Which of 16 crystals that contain lanthanum has an elastic constant C11 of 106.1 GPa, within 9.0 GPa? The elastic constant C11 is calculated with MACE-MPA-0 in MACE 0.3.16, one candidate at a time.

Each candidate's mean nearest-neighbour distance is already known from past calculations. The table gathers them in one place.

```
candidate,structure,mean nearest-neighbour distance (Å)
La2Se2S,P-6m2,2.9202
La2AlBiO6,R-3,2.0767
LaInRh2Sb,I4mm,2.7643
LaSc3B,Pm-3m,2.6183
La2ZnGaNi8,P-6m2,2.5324
LaSc2GaO6,R3,2.0652
La3GaN4,Pm-3m,2.5795
LaZnPO,R-3m,2.4307
KLaZrO4,P4/nmm,2.1945
LaYH2O2,P4/nmm,2.3281
KLaRu2Se6,P4/mmm,2.6444
LaTi2TaO8,I-4m2,1.8990
LaMg2Mn,P4/mmm,2.9764
LaZrN2,R-3m,2.3868
LaLuSc2O6,R3,2.1515
LaNbAlPbO6,F-43m,2.1033
```

In earlier results for crystals that contain lanthanum, those with a larger mean nearest-neighbour distance mostly had a lower elastic constant C11. This rule shapes which candidate comes next.

The first candidate is LaMg2Mn. Its elastic constant C11 comes out at 46.5 GPa.

The result falls short. We turn to a crystal with a smaller mean nearest-neighbour distance: KLaRu2Se6, at 2.6444 Å. Its result is 77.6 GPa.

The last two results define a straight line. It reaches the target at a mean nearest-neighbour distance of roughly 2.3402 Å. LaYH2O2, at 2.3281 Å, is the nearest candidate left, and it gives 182.1 GPa.

A linear estimate from the last two results points to a mean nearest-neighbour distance near 2.5581 Å. The closest remaining candidate is La3GaN4, with 2.5795 Å. Its result is 165.7 GPa.

The result is too high. The next pick is LaSc3B, with a larger mean nearest-neighbour distance of 2.6183 Å. It returns 105.3 GPa.

That makes this crystal the answer. It took five runs to find it.